The question was at which biaxial strain in the (001) plane the mean nearest-neighbour distance of La2Sb (I4/mmm) comes to 3.296 Å, within 0.002 Å. We answered it with PET-OMat-S calculations in UPET. The calculations are limited to -2, -1, 0, +1 and +2 %.

The first run, at 0 %, gave 3.319 Å. So far the result is too high. It is known that stretching a crystal usually moves its atoms apart. The search therefore moves to -1 %. There the value is 3.317 Å. The direction was right, but the step too small. We therefore continued to -2 % and obtained 3.296 Å. This lies within the tolerance of the target value. No further runs are needed.

A complete record of the runs, in the order in which they were made, is given in the table below.

```json
[
  {"strain (%)": 0, "mean nearest-neighbour distance (Å)": 3.319},
  {"strain (%)": -1, "mean nearest-neighbour distance (Å)": 3.317},
  {"strain (%)": -2, "mean nearest-neighbour distance (Å)": 3.296}
]
```